# The energy above the undeformed crystal of TiAl (P4/mmm) as a function of uniaxial strain along z: search for the target value

At which uniaxial strain along z does the energy above the undeformed crystal of TiAl (P4/mmm) come to 5.7 meV/atom, within 0.4 meV/atom? This is answered by r2SCAN calculations carried out in the unnamed plane-wave code. Runs are restricted to +0.5, +1, +1.5, +2, +2.5 and +3 %, and no other settings can be used.

A first run is made at +1.5 %, giving 2.1 meV/atom. It is known that the energy rises as the crystal is deformed further. With the current value too low, +2 % was therefore chosen next, and 3.7 meV/atom was obtained. Since the target has not yet been reached in this direction, +2.5 % is taken next, with the result 5.7 meV/atom. The target of 5.7 meV/atom is thus met within the tolerance, and the search is concluded after three runs.